# Identification of a crystal with a specified change in volume per atom among point defects in crystals that contain molybdenum

This search concerns 11 point defects in crystals that contain molybdenum, of which one with a change in volume per atom within 0.10 % of -0.76 % is to be found. Each candidate is evaluated separately in VASP with PBE+D3(BJ).

The following values of distance to the site's neighbours were taken from earlier calculations on the candidates.

| candidate | crystal structure | defect | mean distance to neighbours (Å) |
|---|---|---|---|
| WMoSe2S2 | P3m1 | Cl-doped, cell of 24 atoms | 2.51 |
| Mo4TeSe5S2 | P3m1 | Cl-doped, cell of 36 atoms | 2.50 |
| Ta2WMoSe8 | Imm2 | 12.5% Sb | 2.94 |
| W3MoSe4S4 | Cm | As-doped, cell of 24 atoms | 2.54 |
| Nb2Mo2Se7S | P3m1 | 16.7% Sb | 2.72 |
| VMoSe2S2 | P-6m2 | 12.5% Cl | 2.44 |
| MoTeS | P3m1 | P-doped, cell of 36 atoms | 2.43 |
| NbW2MoSe8 | P3m1 | P-doped, cell of 36 atoms | 2.42 |
| ZrMoTeS3 | P3m1 | 16.7% I | 2.82 |
| TaMoSe3S | P3m1 | P-doped, cell of 24 atoms | 2.44 |
| NbMoSe3S | P3m1 | I-doped, cell of 24 atoms | 2.73 |

For point defects in crystals that contain molybdenum, earlier results indicate that the change in volume per atom is mostly larger where the distance to the site's neighbours is larger. The candidates are chosen on this basis.

Cl-doped Mo4TeSe5S2 was calculated first and yielded -0.09 %. To bring the value down, the search moved to a smaller distance to the site's neighbours: VMoSe2S2 with 12.5% Cl, with 2.44 Å, gave 0.78 %. This step, with VMoSe2S2 with 12.5% Cl, went the wrong way despite the rule of thumb, and the distance to the site's neighbours alone clearly does not settle the matter. The search is continued. Since the value was above the target, P-doped NbW2MoSe8 was tried next, with a smaller distance to the site's neighbours of 2.42 Å. The result was -0.75 %. The value falls within the tolerance, so the search was stopped at this crystal.